# Setting the band gap of Sc2AlGaO6 (R3) by varying the biaxial strain in the (0001) plane

The question is this. At which biaxial strain in the (0001) plane does the band gap of Sc2AlGaO6 (R3) reach 7.069 eV, within 0.050 eV? Calculations with GLLB-SC in GPAW will answer it. The geometries were not relaxed with the same method. They had been relaxed with PBEsol in advance. Calculations are available only at the following settings: -1.2, 0, +1.2 and +2.4 %.

The search starts at 0 %, which gives 7.760 eV. The value is too high, but one run gives no direction. A further run at +1.2 % is needed. It yields 7.398 eV.

The last two runs define a straight line. It meets the target at roughly +2.3 %. The closest setting available is +2.4 %, with a result of 7.035 eV. That value falls within the tolerance, and the search stops here.

The runs described so far are gathered in the table below, in their original order.

\begin{tabular}{lr}
\hline
strain (\%) & band gap (eV) \\
\hline
0 & 7.760 \\
1.2 & 7.398 \\
2.4 & 7.035 \\
\hline
\end{tabular}